Among 15 films with (11-20) faces, the search looks for one with an ionisation energy of 4.53 eV, within 0.10 eV. Each candidate is calculated separately with PBEsol in GPAW. These calculations start from structures relaxed with another method, LDA. Values of the band gap, known from earlier calculations, are available for every candidate:

| candidate | crystal structure | film | band gap (eV) |
|---|---|---|---|
| GaAlP2(11-20) | P3m1 | 9.6 Å | 1.612 |
| MnCdTe2(11-20) | P-3m1 | 4.1 Å | 0.464 |
| Ga2SbP(11-20) | R3m | 4.0 Å | 1.559 |
| InCuPI(11-20) | R3m | 14.5 Å | 0.856 |
| Na2YTlF8(11-20) | – | 8 Å, Tl at the surface | 3.600 |
| BiSb(11-20) | R3m | 6.6 Å | 0.224 |
| GaInN2(11-20) | P3m1 | 10.0 Å | 0.824 |
| CdPbTeSe(11-20) | R3m | 8.5 Å | 0.913 |
| GaInSb2(11-20) | R3m | 8.9 Å | 0.726 |
| GaInAsN(11-20) | R3m | 7.1 Å | 0.225 |
| HfSiC2(11-20) | P3m1 | 10.0 Å | 1.347 |
| Cd2TeS(11-20) | P3m1 | 4.3 Å | 2.331 |
| LiGaO2(11-20) | R-3m | 4.3 Å | 2.107 |
| NaYF4(11-20) | – | 8 Å, Y at the surface | 6.158 |
| Al2AsP(11-20) | P3m1 | 3.9 Å | 2.058 |

The choice of candidate follows a trend from earlier results for films with (11-20) faces: where the band gap is larger, the ionisation energy is mostly higher as well.

1. For InCuPI(11-20), the first candidate, the result is 4.70 eV.
2. With the value too high, GaInSb2(11-20) follows, with a smaller band gap of 0.726 eV. It yields 4.49 eV.

With this value inside the tolerance, the crystal is the one sought, and the workflow finishes after two runs.